### A screen of crystals of space group Cm that contain oxygen for a desired transverse speed of sound

This section seeks, among 12 crystals of space group Cm that contain oxygen, a crystal whose transverse speed of sound equals 1.031 km/s to within 0.060 km/s, with each candidate calculated in turn using SevenNet-l3i5+D3(BJ) as implemented in SevenNet 0.13.0.

For each of the candidates, the volume per atom is known from previous calculations, as summarised in the table that follows.

```
candidate   volume per atom (Å³)
KPH2SeO3                    14.9
In2Cd3SnO8                  14.6
Sc2TaNbO8                   13.9
ScInO3                      12.8
HfZn2SnO6                   12.5
ScTaNbAlO8                  13.0
Al3InO6                     10.7
MgZn4CdO6                   12.8
KPTeH2O3                    16.2
In2SiGeO7                   12.7
HfIn2SiO7                   13.7
Cs3Rb5O4                    32.9
```

Earlier results for crystals of space group Cm that contain oxygen show that those with a larger volume per atom mostly have a lower transverse speed of sound, and this trend guides the choice of candidates. Starting with ScTaNbAlO8, the calculation gives a transverse speed of sound of 3.308 km/s. Because the value exceeds the target, Cs3Rb5O4 is tried next, since its volume per atom of 32.9 Å³ is larger. It returns 1.005 km/s. With this result, the crystal in question is identified as the one that was sought, after two runs in total.